# Locating a crystal with a given density among crystals that contain copper

Among 10 crystals that contain copper, the one with a density of 15.4 g/cm³, within 0.4 g/cm³, is sought. The density is calculated for one candidate at a time, with revPBE in VASP. For each candidate, the mean atomic mass is known in advance. The values are as follows.

| candidate | mean atomic mass (u) |
|---|---|
| CuPt (P4/nmm) | 129 |
| Cu3O2 (I4/mmm) | 45 |
| Al2Cu (P4/mmm) | 39 |
| ZnCu (CsCl type) | 64 |
| Cu3Au (Cu3Au type) | 97 |
| CuO (C2/c) | 40 |
| CaCuBr (P4/nmm) | 61 |
| Ta3Cu (I4/mmm) | 152 |
| CuI (zinc blende) | 95 |
| SrCu2As2 (I4/mmm) | 73 |

Earlier results are available for crystals that contain copper. They show that those with a higher mean atomic mass mostly have a higher density, and the candidates are chosen accordingly.

First, CuI is calculated. The result is 5.4 g/cm³.

This is too low. So a crystal with a higher mean atomic mass is taken next: CuPt, with 129 u. It gives 15.2 g/cm³.

The crystal sought has therefore been found.